Films that contain nitrogen with a prescribed band gap

Which of 13 films that contain nitrogen reaches a band gap of 3.7 eV, within 0.2 eV? Each candidate is calculated in turn with r2SCAN+rVV10 in the unnamed code.

The following table gives, for each candidate, the mean nearest-neighbour distance obtained in earlier calculations.

| candidate | crystal structure | film | mean nearest-neighbour distance (Å) |
|---|---|---|---|
| Al4As3N(10-10) | – | 14 Å, N at the surface | 2.2491 |
| WMoN2(11-20) | P3m1 | 7.3 Å | 1.9808 |
| ZrHfTiN3(010) | Imm2 | 4.5 Å | 2.1441 |
| YSc2In2N5(010) | Imm2 | 9.2 Å | 2.2607 |
| ScN(110) | zinc blende | 10.3 Å | 2.0560 |
| RuWN(100) | P4/nmm | 7.0 Å | 2.1791 |
| KCSN(010) | Pbcm | 16.4 Å | 1.7119 |
| YScIn2N4(11-20) | – | 7 Å, Y at the surface | 2.1046 |
| ZnMoN2(11-20) | P6_3/mmc | 5.8 Å | 1.9164 |
| ScAlN2(010) | Pna2_1 | 10.3 Å | 1.8990 |
| MgSc2N(10-10) | P6_3/mmc | 8.3 Å | 2.3816 |
| ZrTi5N6(100) | C2/m | 19.2 Å | 2.0933 |
| AlGa3PN3(010) | Cm | 5.0 Å | 1.9243 |

The choice is guided by earlier results for films that contain nitrogen, in which the band gap is mostly smaller where the mean nearest-neighbour distance is larger. The first candidate is ZnMoN2(11-20), with a band gap of 0.2 eV. Since the result is too low, KCSN(010) is taken next, with its smaller mean nearest-neighbour distance of 1.7119 Å. It gives 4.6 eV. Since the result is too high, ScAlN2(010) is taken next, with its larger mean nearest-neighbour distance of 1.8990 Å. It gives 3.0 eV. After three runs, the search closes without a match. The guiding rule and the data gathered point to a mean nearest-neighbour distance between 1.7119 Å and 1.8990 Å, but none of the remaining candidates lies there. The nearest value obtained was that of ScAlN2(010), at 3.0 eV.